I looked for an energy above the bulk of 0.43 J/m², within 0.01 J/m², among 10 sheets that contain tungsten. Each candidate was calculated in turn, using PET-MAD-S 1.6+D3(BJ) in UPET. From earlier calculations, the candidates have the following mean nearest-neighbour distances.

```
candidate	form	mean nearest-neighbour distance (Å)
W4TeS7	2 layers	2.43
W2TeSe3	single layer	2.56
WMo3Se7S	single layer	2.49
WMoSe2S2	2 layers	2.45
W2MoSeS5	2 layers	2.42
WMo2S6	single layer	2.40
WSe2	single layer	2.54
W2SeS3	3 layers	2.42
W3MoS8	2 layers	2.41
WMoTeS3	2 layers	2.45
```

The choice follows a trend seen for sheets that contain tungsten: where the mean nearest-neighbour distance is larger, the energy above the bulk is mostly lower.

The first run was for W4TeS7. It gave an energy above the bulk of 0.46 J/m².

The result was above the target. So I went to a larger mean nearest-neighbour distance and chose WMoSe2S2 (2.45 Å). That gave 0.47 J/m².

WMoSe2S2 went the wrong way, despite the rule of thumb. Mean nearest-neighbour distance clearly isn't the whole story. The search continued. Since the result lies above the target, the next candidate should have a larger mean nearest-neighbour distance. The choice is WMo3Se7S (2.49 Å), giving 0.45 J/m².

A linear estimate from the last two results points to a mean nearest-neighbour distance near 2.53 Å. The closest remaining candidate is WSe2 (2.54 Å). The result was 0.43 J/m².

That matches 0.43 J/m² within the tolerance. This is the one. It took four runs.